For GaInP2 (R3m), the aim is to find the biaxial strain in the (0001) plane at which the mean nearest-neighbour distance becomes 2.4432 Å, within 0.0010 Å. This was done with PBE, using VASP. Keep in mind that we can run it at -0.75, 0, +0.75 and +1.5 %, and at no other setting.

The first run was at +1.5 %, with a result of 2.4469 Å. Up to now the value is too high. It is known that stretching a crystal usually moves its atoms apart. Following that, the search moves on to 0 %, where the result is 2.4336 Å. A linear estimate from the last two runs gives about +1.08 %. The next run was therefore at +0.75 %, the nearest available setting, with a result of 2.4403 Å. So no available setting works here. The results for the neighbouring settings +0.75 % and +1.5 % bracket 2.4432 Å, but both miss the tolerance. +0.75 % is the closer one, giving 2.4403 Å. If we join the two results with a straight line, it reaches 2.4432 Å at about +1.08 %.